## Searching among crystals that contain copper for a target shear modulus

Out of 11 crystals that contain copper, I looked for one with a shear modulus of 65 GPa, within 1 GPa. Each candidate was calculated in turn using MEAM in LAMMPS 22 Jul 2025.

The table below lists the mean nearest-neighbour distance of each candidate, taken from earlier calculations.

| candidate | mean nearest-neighbour distance (Å) |
|---|---|
| CoCu3 (Cmmm) | 2.53 |
| CoCu (P4/nmm) | 2.52 |
| CoCu3 (R-3m) | 2.54 |
| Co3Cu2 (Immm) | 2.49 |
| Ni2Cu5 (C2/m) | 2.52 |
| Co7Cu (C2/m) | 2.49 |
| CoCu (P-6m2) | 2.50 |
| CoCu3 (Pmmm) | 2.53 |
| NiCu4 (R-3m) | 2.53 |
| Co2Cu (P-3m1) | 2.50 |
| NiCu4 (C2/m) | 2.53 |

For crystals that contain copper, earlier results suggest that a larger mean nearest-neighbour distance usually goes with a lower shear modulus. This trend helped to decide which candidate to try next.

For the first candidate, Ni2Cu5, the shear modulus is 62 GPa.

The value is below the target, so the next candidate has a smaller mean nearest-neighbour distance. This is CoCu (P-6m2) (2.50 Å), which gives 65 GPa.

As this falls within the tolerance, this crystal is the one sought, and no further crystals were examined.